We look for the biaxial strain in the (010) plane at which CoNi2Cu (P2/m) has a mean nearest-neighbour distance of 2.50 Å, within 0.01 Å, using EAM calculations in LAMMPS. Calculations are available only at the following settings: -3.6, -2.4, -1.2 and 0 %.

A first calculation at -3.6 % yields 2.42 Å.

The value so far is too low. Since stretching a crystal usually moves its atoms apart, the next run moves to -1.2 %, which gives 2.48 Å.

Drawing a straight line through the last two results puts the target near -0.4 %. At the nearest setting, 0 %, the result is 2.50 Å.

The result is close enough to the target of 2.50 Å, and the search stops here.